# Selection among crystals of space group Pm-3m that contain carbon by shear modulus

Target: shear modulus = 137.61 GPa ± 1.00 GPa. Candidates: 8 crystals of space group Pm-3m that contain carbon. Method: PET-OMAD-S in UPET 0.3.1, one candidate per run. Values of formation energy for the candidates, from earlier calculations:

```
candidate  formation energy (eV/atom)
TiNb3C4                         -0.73
TaW3C4                           0.00
Hf3NbC4                         -0.94
HfTa3CN3                        -1.21
TaNb3C4                         -0.64
Zr3HfC4                         -0.95
Ti3NbC4                         -0.89
Zr3NbC4                         -0.89
```

In earlier results for crystals of space group Pm-3m that contain carbon, the shear modulus mostly falls as the formation energy rises: a higher formation energy goes with a lower shear modulus. The candidates are chosen accordingly.

Zr3HfC4 is calculated first. Its shear modulus is 143.14 GPa. Too high. Next: TiNb3C4, with a higher formation energy (-0.73 eV/atom). Result: 151.40 GPa. The result for TiNb3C4 does not follow the rule of thumb and moves away from the target. The formation energy alone does not govern the outcome. The search continues. Since the value lies above the target, TaW3C4 is chosen for its higher formation energy of 0.00 eV/atom. It yields 136.61 GPa. This is the crystal sought. The search is complete after three runs.